For AlCo (CsCl type), the strain along [111] under uniaxial stress is sought at which the density equals 6.135 g/cm³ to within 0.008 g/cm³. The calculations employ PBE and were run in VASP. Runs are possible at -1, 0, +1 and +2 % and at no other settings.

The initial run was made at 0 % and produced 6.155 g/cm³.

It is established that stretching a crystal usually lowers its density. Given that the value so far is too high, the next setting to examine is +1 %, and its result is 6.117 g/cm³.

Although the target of 6.135 g/cm³ lies between the results of the neighbouring settings 0 % and +1 %, neither result is within the tolerance, and the search concludes here. The closest is +1 %, with 6.117 g/cm³. A linear estimate between the two results puts the target near +0.5 %.